The task was to determine at which pressure ScAlMgO4 (R3m) has a lattice parameter a of 3.2317 Å to within 0.0020 Å. I answered it with PET-OMAD-S runs in UPET 0.3.1. In this setup, runs are possible only at 0, 2, 4 and 8 GPa.

Starting point: 8 GPa, result 3.1986 Å.

The last value was too low. Because pressure usually shortens the lattice parameters, I chose 2 GPa for the next run, and it gave 3.2307 Å. The result lies within the tolerance of the target, so no further runs are needed.